## The biaxial strain in its plane that gives WMoTe4 (single layer) a chosen mean nearest-neighbour distance

The task is to find a biaxial strain in its plane for WMoTe4 (single layer). At that biaxial strain in its plane, the mean nearest-neighbour distance should be 2.7182 Å, within 0.0010 Å. Calculations with PBEsol in GPAW 26.7.0 answer this. The settings at which a calculation may be performed are restricted to -1.2, 0, +1.2 and +2.4 %.

Start at -1.2 %. The result is 2.6957 Å.
So far the result was too low. It is known that stretching a crystal usually moves its atoms apart. That pointed to 0 % as the next setting. The run gave 2.7024 Å.
A straight line through the last two runs reaches the target at about +2.8 %. The nearest available setting is +2.4 %. It gives 2.7180 Å.
This is within the tolerance. The search ends here.